Goal: a density of 4.69 g/cm³ for Ba2InAuCl8 (P4mm), within 0.03 g/cm³, by adjusting the pressure. Calculations: PBE+D3(BJ), VASP 6.6.1. The only settings available for runs are 0, 0.5, 1 and 2 GPa.

The first run, at 0 GPa, gives 4.15 g/cm³. The result so far is too low. Since pressure raises the density, I moved to 1 GPa, which gives 4.36 g/cm³. The linear estimate from the last two points is about 2.57 GPa. I ran the closest available setting, 2 GPa, and got 4.68 g/cm³. This lies within the tolerance, which ends the search after three runs.

Here are all the runs described above, in the order I made them.

| pressure (GPa) | density (g/cm³) |
|---|---|
| 0 | 4.15 |
| 1 | 4.36 |
| 2 | 4.68 |